Biaxial strain in the (0001) plane and the density of Ga4SeS3 (P3m1)

This section asks one question. What biaxial strain in the (0001) plane gives Ga4SeS3 (P3m1) a density of 4.480 g/cm³, within 0.008 g/cm³? Runs with LDA in GPAW 26.7.0 settle it. The calculations can be done at -2.4, -1.6, -0.8 and 0 % only.

A first run at 0 % gives 4.385 g/cm³. The value so far is too low. It is known that stretching a crystal usually lowers its density. The next run therefore used -0.8 % and gave 4.434 g/cm³. The last two runs suggest, on a straight line, about -1.55 %. So the next run is at -1.6 %, the nearest setting. It gives 4.485 g/cm³. This is within the tolerance, and the search ends.